**A screen of crystals that contain sulfur for a chosen effective hole mass**

Using GPAW 26.7.0 with r2SCAN, we go through 14 crystals that contain sulfur, one at a time, to find an effective hole mass of 0.318 mₑ within 0.030 mₑ.

For each candidate, the minimum direct gap is known from earlier calculations and appears below.

```
candidate,structure,minimum direct gap (eV)
NaCuS,P4/nmm,0.8
InS,Pnnm,2.2
Cr4Se3S3,R3,0.5
Rb2TiCu2S4,P4_2/mcm,2.1
MgCd2SeS2,Imm2,2.0
Cu2S,Pn-3m,1.7
Cd4Hg2Se3S3,P3m1,0.4
FeS2,Pnnm,1.7
Zn2CdHgS4,Cm,1.3
MgCdC2S6,R-3,1.6
NaGaS2,I-42d,3.2
GeS2,P3_121,2.3
ScCuSeS,Pmm2,1.9
BaFe2S4,I4/m,1.5
```

In earlier results for crystals that contain sulfur, minimum direct gap and effective hole mass mostly rise together: a larger minimum direct gap tends to mean a larger effective hole mass.

We start with ScCuSeS, whose effective hole mass comes out as 1.160 mₑ. Since the result is above the target, we pick a crystal with a smaller minimum direct gap, namely Cr4Se3S3 (0.5 eV). It gives 0.408 mₑ. Too high. We move to Cd4Hg2Se3S3, whose minimum direct gap is smaller at 0.4 eV, and get 0.228 mₑ. After three runs, the search ends without a match. Judging by the results so far and the rule that guided the search, the crystal we want should have a minimum direct gap between 0.4 eV and 0.5 eV, but none of the untried candidates falls in that range. The closest result came from Cr4Se3S3, at 0.408 mₑ.